## Screening crystals that contain scandium for a target band gap

This study searches among 14 crystals that contain scandium for one with a band gap of 1.4 eV, to within 0.1 eV, calculating candidates one by one with r2SCAN in GPAW.

Earlier calculations provide the formation energy for every candidate. These values are collected in the following table.

| candidate | structure | formation energy (eV/atom) |
|---|---|---|
| ScTaSn2O6 | P4/mmm | −2.372 |
| ScCuS2 | P3m1 | −1.525 |
| ScInCu2O4 | C2/m | −1.930 |
| Sc3CoC4 | Immm | −0.606 |
| Sc2Sn2Se5 | Cm | −1.201 |
| ScCdSbS | R3m | −0.784 |
| ScAuC | P6_3mc | 0.023 |
| Sc2PCl | Fmmm | −1.344 |
| YScIn2N4 | P4mm | −0.969 |
| Sc2CdS4 | spinel | −1.860 |
| Mg2Sc | P6_3/mmc | 0.027 |
| ScTlSe2 | I4/mcm | −1.283 |
| Sc2O3 | P4_2/mcm | −3.404 |
| ScAu3 | P6_3/mmc | −0.637 |

Among crystals that contain scandium, a higher formation energy has mostly gone together with a smaller band gap in earlier results, and the search uses this as a guide.

The first candidate is ScAu3, and its band gap comes out as 0.0 eV. To raise the value toward the target, we move to a lower formation energy with ScTaSn2O6, whose formation energy is −2.372 eV/atom. Its result is 1.9 eV. Joining the last two results with a straight line points to a formation energy of about −1.915 eV/atom. Among those still untried, ScInCu2O4 (−1.930 eV/atom) is nearest, and its result is 1.5 eV. Its result matches the target of 1.4 eV within the tolerance, so the search stops after three runs with this crystal.